### Finding the share of Hf replaced by Nb at which HfTe2 (CdI2 type) has the density we want

Here is the question. At which share of Hf replaced by Nb does the density of HfTe2 (CdI2 type) reach 7.71 g/cm³, within 0.03 g/cm³? We answer it with r2SCAN+D3(BJ) calculations in VASP. The catch is that runs exist for 0, 33.3, 66.7 and 100 % and for nothing in between.

First try: 0 %. That gives 7.82 g/cm³. With the extreme setting yielding an excessive value in the first run, the remaining candidates all lie on a single side. The subsequent calculation at 66.7 % returns 7.51 g/cm³.

The last two runs define a straight line. That line reaches the target around 24 %. So we go to 33.3 %, which gives 7.72 g/cm³. This is close enough. The run at 33.3 % gives 7.72 g/cm³. The search needed three runs.